The aim is to find the shear strain between [001] and [010] at which FeNi5 (Pmmm) has a mean nearest-neighbour distance of 2.4698 Å, to within 0.0010 Å. The runs use EAM in LAMMPS 22 Jul 2025. Only the settings 0, +1.12, +2.25 and +3.38 % are available, so the search is limited to these values.

We start at 0 % and get 2.4917 Å. The value from the first run, made at the extreme setting, is too high. With only one direction left, we take +2.25 % next. The result is 2.4792 Å. A linear estimate based on the last two runs gives +3.9 %. Next is +3.38 %, the closest available setting, with a result of 2.4692 Å. That is within the tolerance, and the search ends after three runs.